## Searching crystals that contain tin for a wanted band gap

Here the search runs over crystals, not settings: 12 crystals that contain tin, each calculated in turn with PBEsol in CP2K 2026.2, until one has a band gap of 2.119 eV within 0.100 eV. Before these calculations, the structures had been relaxed with a different method, r2SCAN. The mean atomic mass of every candidate is already known:

```
candidate      structure  mean atomic mass (u)
Ti3SnPb2O9        P4/mmm                    55
Nb3Co3Si2GeSn         Pm                    70
SnPb2Se3           P-3m1                   128
KLaZrSnO6          P-42c                    48
HfZn4SnO8           P2/m                    49
Pd3Sn7             Im-3m                   115
Ba3HfSn2O9        P4/mmm                    65
NaLaHfSnO6           I-4                    56
Ba3TiSn2O9        P4/mmm                    56
Sr6SnO8            Fm-3m                    51
Si2SnO6             C222                    30
Zn2SiSnO6             R3                    37
```

For crystals that contain tin, earlier results suggest that the band gap is mostly smaller when the mean atomic mass is higher. We let this guide the search. Starting with Ti3SnPb2O9, we get a band gap of 1.219 eV. Since the value is too low, the next candidate has a lower mean atomic mass: Zn2SiSnO6 with 37 u, giving 2.083 eV. So this is the crystal we wanted, found after two runs.